Here I determine the strain along [110] under uniaxial stress at which BeSe (zinc blende) reaches a maximum zone-centre phonon frequency without LO shift of 516.29 cm⁻¹, within 0.80 cm⁻¹, by calculation with PBEsol in VASP. Runs are only possible at -2, -1, 0, +1 and +2 %.

A first run at 0 % yields 508.71 cm⁻¹. The result falls short of the target. I do not yet know the direction, so I try +1 % next, giving 508.07 cm⁻¹. The direction was wrong, so my next run is at -2 %, on the opposite side, giving 522.72 cm⁻¹. A linear estimate from the last two runs puts the target at about -0.7 %. I use the nearest setting, -1 %, and obtain 515.97 cm⁻¹. That is close enough to the target of 516.29 cm⁻¹, and I stop.